The target is a lattice parameter c of 6.505 Å, within 0.100 Å. The candidates are 11 crystals of space group P4/nmm that contain silicon. Each run uses PBE+D3(BJ) in VASP on one candidate. The following table gives the mean atomic mass of each candidate, known beforehand.

| candidate | mean atomic mass (u) |
|---|---|
| HfSiS | 79.55 |
| MgAlSi | 26.46 |
| ZrSiSe | 66.09 |
| HfSiSe | 95.18 |
| AlAgSi | 54.31 |
| HfSiO | 74.19 |
| HfSiTe | 111.39 |
| NaAlSi | 26.02 |
| SiSnTe | 91.46 |
| LiAlSi | 20.67 |
| ZrSiS | 50.46 |

The choice of candidates is guided by earlier results. For crystals of space group P4/nmm that contain silicon, those with a higher mean atomic mass mostly have a larger lattice parameter c.

Candidate 1 is AlAgSi, with a lattice parameter c of 6.655 Å. The value is above the target. The next candidate should have a lower mean atomic mass. MgAlSi has 26.46 u, and it gives 6.706 Å. For MgAlSi, the value went the wrong way. The mean atomic mass alone does not decide the outcome. The search continues. As the result is too high, a candidate with a lower mean atomic mass is taken next. For LiAlSi (20.67 u), the calculation gives 6.503 Å. This is within the tolerance. This crystal is the one sought.